The question is at which share of Te replaced by Se the volume per atom of Te (P3_121) reaches 32.2 Å³, within 0.4 Å³. I answer it with PBEsol calculations in VASP 6.6.1. The available runs cover 0, 16.7, 50, 83.3 and 100 %, with nothing in between.

I start at 100 % and get 24.0 Å³.

A value below the target came from the very first run, which used an extreme setting. Only the settings on the opposite side are left, and 50 % is tried next, giving 27.9 Å³.

That is the right direction, but not yet far enough. At 0 %, further on, I get 32.0 Å³.

This lies within the tolerance, so I stop the search.

You can find every run from above in this table, kept in the order in which I made them.

```
share replaced (%)	volume per atom (Å³)
100	24.0
50	27.9
0	32.0
```